Runs with SCAN+rVV10 in VASP determine at which pressure the density of CaO (rock salt) comes to 3.70 g/cm³, within 0.02 g/cm³. Only the settings 0, 4, 8 and 12 GPa are accessible to the calculations.

We start at 0 GPa and obtain 3.38 g/cm³. The current value is too low, and pressure raises the density. The search therefore moves to 4 GPa, which yields 3.50 g/cm³.

A straight line through the last two runs reaches the target at about 10.7 GPa. The nearest available setting, 12 GPa, gives 3.69 g/cm³. The result is within tolerance, which ends the search after three runs.